### Mean nearest-neighbour distance of Ga3InAs4 (Cm) as a function of biaxial strain in the (100) plane

The aim is to set the biaxial strain in the (100) plane so that Ga3InAs4 (Cm) reaches a mean nearest-neighbour distance of 2.4729 Å, to within 0.0020 Å. Calculations with rSCAN in VASP 6.6.1 are used for this. Only a fixed set of settings is allowed: -0.8, 0, +0.8 and +1.6 %.

The first run is at 0 %. It gives 2.4775 Å.

So far the value is too high. Since stretching a crystal usually moves its atoms apart, the search moves to -0.8 %. The result is 2.4658 Å. No setting meets the target. The settings -0.8 % and 0 % are neighbours, and 2.4729 Å falls between their results. Both miss the tolerance. The nearer is 0 %, with 2.4775 Å. Linear interpolation puts the target at roughly -0.31 %.